At which biaxial strain in the (110) plane does the band gap of AlAgSe2 (I-42d) come to 1.133 eV, within 0.009 eV? This is determined with PBE in VASP 6.6.1. Calculations are available for -3, -1.5, 0, +1.5 and +3 % only.

A first run at 0 % gives 1.106 eV. With the value too low and only one run available, the direction is unknown. A second run is therefore made at -1.5 %, giving 1.151 eV. No available setting gives a value within the tolerance. The target of 1.133 eV lies between the results for -1.5 % and 0 %, which are neighbours. Of these, -1.5 % is closer, at 1.151 eV, and a linear estimate places the target at about -0.9 %.